We look for a crystal with a mean nearest-neighbour distance of 2.2183 Å, within 0.0200 Å. There are 11 crystals that contain lead to choose from. Each candidate is calculated on its own, with SevenNet-l3i5 in SevenNet.

We already know the mean atomic mass of all candidates. The table gives it.

```
candidate	mean atomic mass (u)
NiWPb2O6 (Fm-3m)	75.3
SrIrPb2O6 (Fm-3m)	79.0
BaTi2PbO6 (Amm2)	53.6
Si2Ge2PbC (Imm2)	70.1
SnPbBi2O6 (Pmm2)	84.0
TaPb2AsS6 (C2/m)	86.3
ZrRuPb2O6 (Fm-3m)	70.3
SrCuPbO4 (I4mm)	60.3
Pb8Te3Se3S2 (Pmm2)	146.3
YTaPb2S6 (C2/m)	87.7
BaZrPb2O7 (Imma)	68.6
```

We use a trend from earlier results. In crystals that contain lead, a higher mean atomic mass usually comes with a larger mean nearest-neighbour distance. The search begins with SrCuPbO4, which gives 2.1207 Å. The result is too low. Next comes a crystal with a higher mean atomic mass. We take BaZrPb2O7 (68.6 u) and get 2.2186 Å. The search ends here, after two runs. This is the crystal we looked for.